Matching a required band gap within a set of films with (100) faces

Which of 12 films with (100) faces has a band gap of 2.3 eV, within 0.1 eV? Candidates were calculated one at a time using PBE+D3 in CP2K. From earlier calculations, the mean nearest-neighbour distance was available for every candidate:

\begin{tabular}{lrrr}
\hline
candidate & crystal structure & film & mean nearest-neighbour distance (Å) \\
\hline
LaCuSeO(100) & P4/nmm & 4.1 Å & 2.361 \\
CaN2(100) & I4/mmm & 3.6 Å & 1.630 \\
AlNO4(100) & I-4 & 6.9 Å & 1.410 \\
Al2O3(100) & C2/m & 17.4 Å & 1.794 \\
CsO2(100) & I4/mmm & 11.2 Å & 1.918 \\
Si2Ge3C(100) & Imm2 & 3.6 Å & 2.121 \\
Bi2SO2(100) & I4/mmm & 7.6 Å & 2.331 \\
BAsO4(100) & I-4 & 9.0 Å & 1.522 \\
SnO2(100) & rutile & 11.9 Å & 2.075 \\
LaCuSb2(100) & P4/nmm & 6.6 Å & 2.864 \\
CuBiTeO(100) & P4/nmm & 6.0 Å & 2.395 \\
CuAuSn2(100) & Pnnm & 10.5 Å & 2.686 \\
\hline
\end{tabular}

For films with (100) faces, earlier results indicated that the band gap was mostly smaller where the mean nearest-neighbour distance was larger. The search made use of this.

Run one was done for CsO2(100) and gave 0.0 eV. The value was below the target. AlNO4(100) followed, with a smaller mean nearest-neighbour distance of 1.410 Å, and yielded 2.3 eV. The requirement was met, and no further crystals were examined.